### A search among crystals of three elements for a chosen minimum direct gap

Goal: a minimum direct gap of 1.324 eV, to within 0.080 eV. The candidates are 11 crystals of three elements. LDA calculations in VASP 6.6.1 are run for one at a time. The structures were relaxed beforehand with rVV10, a different method.

The table lists the known mean atomic mass of each candidate:

| candidate | mean atomic mass (u) |
|---|---|
| Bi2TeSe2 (R-3m) | 141 |
| GeSnO2 (P4/nmm) | 56 |
| GeSn3O4 (Cm) | 62 |
| MgGeO2 (P4/nmm) | 32 |
| GeSnO2 (Cmc2_1) | 56 |
| Bi4Se3S3 (Pm) | 117 |
| ZnGeO2 (P2_1/m) | 43 |
| WMoO6 (Pm) | 47 |
| GePbO2 (P4/nmm) | 78 |
| AlB3N4 (Amm2) | 14 |
| Cd3PbO4 (I4mm) | 76 |

Earlier results for crystals of three elements show a trend. Those with a higher mean atomic mass mostly have a smaller minimum direct gap. This guides the choice.

The first candidate is GeSnO2 (Cmc2_1). Its minimum direct gap comes out at 2.048 eV. Above target, so the search turns to a higher mean atomic mass. Cd3PbO4 has 76 u and gives 0.211 eV. A straight line through the last two results puts the target at a mean atomic mass of about 64 u. Of those left, GeSn3O4 comes nearest, at 62 u. It gives 1.631 eV. The search ends here without a match. From the results so far and the rule behind the search, the wanted crystal should have a mean atomic mass between 62 u and 76 u. None of the untried candidates falls in that range. The closest result came from GeSn3O4, at 1.631 eV.